The goal is the pressure at which GeC (wurtzite) has a density of 5.790 g/cm³, to within 0.007 g/cm³. Each run uses WC in SIESTA 5.4.2. The available settings are 0, 1.5, 3 and 4.5 GPa. No others can be computed.

At 4.5 GPa, the result is 5.938 g/cm³. So far the result is too high. We know that pressure raises the density. That points to 1.5 GPa, which gives 5.839 g/cm³. By a linear estimate, the target lies at about 0.0 GPa. The closest available setting is 0 GPa, and it gives 5.788 g/cm³. This is within the tolerance. The search ends.